Which of these 11 crystals of space group P4/mmm has a formation energy of -2.0684 eV/atom, to within 0.1000 eV/atom? To find out, we calculate the formation energy for one candidate at a time, using r2SCAN in VASP. Here are the candidates together with their mean nearest-neighbour distances, taken from earlier calculations.

\begin{tabular}{lr}
\hline
candidate & mean nearest-neighbour distance (Å) \\
\hline
Sn4Te3Se & 3.09 \\
SrMn3O4 & 2.04 \\
GeSnSe2 & 2.91 \\
Sr2FeBiO6 & 2.15 \\
LaYSc2O6 & 2.17 \\
GeSnTeSe & 2.99 \\
Cs2SnPbF6 & 2.57 \\
Y6SnPb & 3.41 \\
ZnSnSeS & 2.76 \\
Li2BiSbS4 & 2.68 \\
ZrMoC2 & 2.25 \\
\hline
\end{tabular}

Let us use what is already known about crystals of space group P4/mmm. For these crystals, earlier results show that a larger mean nearest-neighbour distance mostly comes with a higher formation energy, and this helps us decide which candidate to try.

The first candidate is ZrMoC2. Its formation energy comes out as -0.4456 eV/atom.

Since the value exceeds the target, the next candidate should have a smaller mean nearest-neighbour distance. The calculation for SrMn3O4, whose mean nearest-neighbour distance is 2.04 Å, gives -2.0600 eV/atom.

This falls within the tolerance, so the search is complete after two runs, and this crystal is our answer.